Among 14 crystals that contain selenium, one with a mean nearest-neighbour distance of 2.6771 Å, within 0.0200 Å, is to be found. Candidates are calculated one by one with PET-OMat-S+D3(BJ) in UPET. The following table gives the known mean atomic mass of each candidate.

| candidate | structure | mean atomic mass (u) |
|---|---|---|
| Mg5TeSe2S2 | R3m | 47.12 |
| Sn2Se3S | P3m1 | 84.40 |
| BaSe3 | P4/mbm | 93.56 |
| Ca2TeSe | R3m | 71.68 |
| ZnAl2Se4 | spinel | 62.18 |
| In2SeS | Cm | 85.17 |
| Bi2Te2Se | Cm | 150.43 |
| Cd2HgTe2Se | P3m1 | 126.60 |
| ZrSe2 | CdI2 type | 83.06 |
| Al8Se5S3 | P3m1 | 44.18 |
| Al2GaSe2S | Cm | 52.28 |
| SrAlGaSe4 | P4/nbm | 71.46 |
| Mg2Hg2Se3S | Fmm2 | 89.85 |
| BiSbSe3 | C2/m | 113.53 |

Among crystals that contain selenium, a higher mean atomic mass mostly goes with a larger mean nearest-neighbour distance, according to earlier results. This helps us choose the next candidate.

Starting with SrAlGaSe4, we find a mean nearest-neighbour distance of 2.5324 Å. The value falls short, which points to a crystal with a higher mean atomic mass. For BaSe3 (mean atomic mass 93.56 u) the calculation yields 2.8608 Å. A straight line through the last two results puts the target at a mean atomic mass of about 81.20 u. Of the remaining crystals, ZrSe2 comes nearest (83.06 u), and it gives 2.6871 Å. Since this crystal meets the target, the search is finished after three runs.